Among 10 crystals of space group P6/mmm, one with an elastic constant C33 of 89.29 GPa ± 10.00 GPa is sought. Each candidate is calculated in turn, using PBEsol in VASP. Earlier calculations give the following values of volume per atom for the candidates.

| candidate | volume per atom (Å³) |
|---|---|
| ThNi2 | 17.6 |
| YC2 | 9.7 |
| ScC2 | 8.2 |
| YGa2 | 20.2 |
| HfTi3B8 | 8.8 |
| TaAl2 | 16.0 |
| SrGa2Pt3 | 18.1 |
| VB2 | 7.7 |
| YCu5 | 14.3 |
| YRu3B2 | 12.9 |

Earlier results for crystals of space group P6/mmm show that those with a larger volume per atom mostly have a lower elastic constant C33. This guides the choice of candidates.

1. Candidate 1, YRu3B2: elastic constant C33 427.01 GPa.
2. Too high. Next is YGa2, with the larger volume per atom of 20.2 Å³, giving 96.03 GPa.

This crystal satisfies the search for 89.29 GPa. Total: two runs.